## Screening crystals of space group Pmm2 for a target density

The search covers 11 crystals of space group Pmm2 and looks for a density of 18.49 g/cm³, allowing 0.30 g/cm³. Candidates are calculated singly with r2SCAN, using the unnamed code. The mean atomic mass of every candidate is already known and is listed in the table below.

| candidate | mean atomic mass (u) |
|---|---|
| ZrSn2Pb3O9 | 73 |
| VWC2 | 65 |
| NaLiSb2Se4 | 74 |
| Y2Sc3AlIn2N8 | 43 |
| Ti2NbWSi4 | 61 |
| PtIrWMo | 167 |
| Mg2TiSnO6 | 31 |
| SiGe2C | 46 |
| La2Al3Pb | 94 |
| MgZr2PbS6 | 61 |
| RhRu5 | 101 |

The choice is guided by earlier results for crystals of space group Pmm2, where the density is mostly higher when the mean atomic mass is higher.

Beginning with SiGe2C, the workflow obtains a density of 4.83 g/cm³. The result falls short of the target, so the search moves to PtIrWMo, whose mean atomic mass of 167 u is higher. It gives 18.50 g/cm³. This crystal is therefore the one the search was looking for, and the search ends after two runs.